The target is a band gap of 0.584 eV for RbMg2AsSe (I-4m2), with a tolerance of 0.008 eV. The setting varied is the biaxial strain in the (001) plane. Each run uses LDA (VWN) in FLEUR. The crystal structures were relaxed beforehand with PBEsol. Runs were possible only at the settings -1.5, -1, -0.5 and 0 %.

The first run, at 0 %, gives 0.487 eV. Since the first setting lies at one end of the range, a result that is too low leaves only one side open. The search moves to -1 %. This run gives 0.568 eV.

The target has not yet been reached in this direction. We go on to -1.5 %. The result is 0.608 eV. The search ends without a match. The target of 0.584 eV lies between the results for -1.5 % and -1 %. Neither result is within the tolerance. The best available setting is -1 %, which gives 0.568 eV. Linear interpolation places the target near -1.20 %.

The following table repeats each run from the text above in sequence.

| strain (%) | band gap (eV) |
|---|---|
| 0 | 0.487 |
| -1 | 0.568 |
| -1.5 | 0.608 |